# Selecting a crystal with a prescribed elastic constant C13 from crystals of space group I4/mmm that contain copper

The search covers 12 crystals of space group I4/mmm that contain copper and seeks an elastic constant C13 of 136 GPa, within 7 GPa. The elastic constant C13 of each candidate is calculated separately with MACE-MPA-0 in MACE 0.3.16. The formation energy of the candidates, as obtained in earlier calculations, is summarised in the following table.

| candidate | formation energy (eV/atom) |
|---|---|
| LaCu2PS2 | -0.486 |
| Lu2CuO4 | -2.874 |
| Co2NiCu | 0.103 |
| Ta3Cu4 | 0.060 |
| Cu2Ir | 0.149 |
| Al2Cu | -0.090 |
| AlCd2Cu5 | -0.042 |
| NiCuIr2 | 0.152 |
| ScCu2PS2 | -0.514 |
| CuPt8 | -0.048 |
| CuPdSn | -0.282 |
| Co2Cu | 0.109 |

Within crystals of space group I4/mmm that contain copper, earlier results link a higher formation energy to a higher elastic constant C13 in most cases. The candidates are chosen accordingly. For CuPdSn, the first candidate, the calculation gives 91 GPa. This result is too low, so the next candidate has a higher formation energy: NiCuIr2, with 0.152 eV/atom. It gives 215 GPa. A straight line through the previous two results reaches the target at a formation energy of about -0.124 eV/atom. Calculating Al2Cu, the closest remaining candidate at -0.090 eV/atom, gives 67 GPa. From a linear estimate, the target corresponds to a formation energy of about 0.023 eV/atom. The search continues with Ta3Cu4, whose formation energy of 0.060 eV/atom is nearest, and obtains 137 GPa. This crystal matches the target 136 GPa, so the search stops here after four runs.